We are looking for a crystal among 9 crystals that contain lead whose volume per atom is 18.9 Å³, to within 0.6 Å³. Each candidate is calculated with r2SCAN in VASP, one after the other.

Below is the mean atomic mass of each candidate, which is available before any of the new calculations.

```
candidate    structure  mean atomic mass (u)
Ca2TiPbO6         Amm2                    43
In2PbO4           Ama2                    72
Si6SnPb          P-42m                    62
Pb2SeS          Pmn2_1                   131
Ag2SnPbS4         C2/m                    84
CdPb3Te2Se2     P2_1/m                   143
Na6PbO5           I4mm                    35
Li2MgPb        Heusler                    61
CdPbO3            R-3c                    74
```

We let earlier results guide the search. For crystals that contain lead, those with a higher mean atomic mass have mostly shown a larger volume per atom.

We started with Na6PbO5, which gives 13.7 Å³. The target lies higher, so we went to a crystal with a higher mean atomic mass: Li2MgPb, at 61 u, which gives 19.2 Å³. This crystal meets the target within the tolerance, so no further candidates were needed after two runs.